I wanted to find the pressure at which Ba2SrO3 (Cmcm) has an electronic permittivity of 4.106 (tolerance 0.005), so I ran the unnamed code with r2SCAN at several settings. Runs are possible only at 0, 1.5, 3, 4.5 and 6 GPa.

I started at 0 GPa and got 4.038. The value from my first run was too low, and that run had used the last setting available in that direction. That left one side only, so I tried 1.5 GPa and got 4.064. Following a straight line through the last two results, I expected the target near 3.9 GPa. So I tried 4.5 GPa, the nearest setting, and got 4.117. The results at 1.5 GPa and 4.5 GPa enclose the target, and a run at 3 GPa between them gave 4.091. I ended without a setting that works. 3 GPa and 4.5 GPa are adjacent settings whose results bracket 4.106, yet both miss the tolerance. 4.5 GPa comes closest at 4.117, and interpolating linearly puts the target near 3.9 GPa.